Target: a net spin moment per atom of 0.77 μB, within 0.05 μB, among 9 crystals of space group Pmmm. Calculations are r2SCAN+rVV10 in VASP 6.6.1, one candidate per run. Before these runs, the structures were relaxed with PBEsol. From earlier calculations I already have the density of states near the Fermi level of each candidate:

| candidate | DOS within 0.2 eV of the Fermi level (states/eV per atom) |
|---|---|
| AlCo2Pt | 0.76 |
| SrCaCr2O5 | 0.54 |
| Fe2PdPt | 0.59 |
| Fe2CoPt | 0.80 |
| SrCaMn2O5 | 0.11 |
| Fe2CoNi | 0.79 |
| Co3Ni2IrRu2 | 0.88 |
| Mn2AlCu | 0.61 |
| FeNi2Pt | 0.77 |

Among crystals of space group Pmmm, a higher density of states near the Fermi level has mostly gone with a larger net spin moment per atom in earlier results, so I let that guide the choice. I started with FeNi2Pt and got 1.22 μB. That is too high, so next is a crystal with a lower density of states near the Fermi level: Fe2PdPt, at 0.59 states/eV per atom. It gives 1.75 μB. The result for Fe2PdPt moved away from the target, against the rule of thumb, so the density of states near the Fermi level is not all that counts. To bring the value down I chose SrCaMn2O5, whose density of states near the Fermi level of 0.11 states/eV per atom is lower. Its result is 0.77 μB. Good enough: this crystal meets the target, and it took three runs.